Calculations with r2SCAN in the unnamed code, made for one candidate at a time, are to find which of 13 crystals of three elements has an effective hole mass of 1.338 mₑ, within 0.080 mₑ.

Earlier calculations give the band gap of each candidate, as listed below.

```
candidate     structure  band gap (eV)
HfSnS4           P2_1/m           0.56
SrAg2O2        I4_1/amd           1.79
Y3NbO7             Pnma           3.49
HfNiGe     half-Heusler           0.71
TiSiO4               C2           4.13
Mg3Te2Se           Immm           1.05
Hg3PbSe4          P-43m           0.46
Si9GeSn2           P31m           0.37
W2SO5              P4mm           0.86
Sc5InN6            P2/m           0.91
AlB3P4            P-43m           1.19
Si3SnO8            P2/m           3.95
Si5GeSn2           Cmm2           0.40
```

The choice of candidates rests on earlier results for crystals of three elements: in these, a larger band gap usually comes with a larger effective hole mass. TiSiO4 is taken first, with a result of 2.162 mₑ. The value exceeds the target, so the search moves to a smaller band gap, taking Y3NbO7 (3.49 eV). Its result is 2.946 mₑ. Contrary to the rule of thumb, the result for Y3NbO7 moved away from the target. The band gap does not settle the matter, so further candidates follow. Since the value is too high, W2SO5 is chosen next for its smaller band gap of 0.86 eV. It yields 1.355 mₑ. This crystal meets the target, and the search ends after three runs.